### Tuning the lattice parameter a of Sn (Ia-3) by share of Sn replaced by Ge

This section determines the share of Sn replaced by Ge for which Sn (Ia-3) has a lattice parameter a of 7.593 Å, with a tolerance of 0.050 Å. The calculations were done with GPAW at the PBEsol level. Calculations are available only at the following settings: 0, 25, 50, 75 and 100 %.

Run 1 at 0 % gives 7.930 Å. Run 1 was made at an extreme setting. Its result exceeds the target, which leaves the settings on one side as the only candidates. 25 % follows and yields 7.687 Å.

The target has not yet been reached in this direction, and 75 % is tried next. The result is 7.197 Å. The runs at 25 % and 75 % enclose the target. The intermediate setting 50 % gives 7.443 Å. Of the available settings, 25 % and 50 % are neighbours whose results lie on either side of the target of 7.593 Å, both outside the tolerance. 25 % gives the closest value, 7.687 Å. The target would be reached at about 35 % on a straight line between the two results.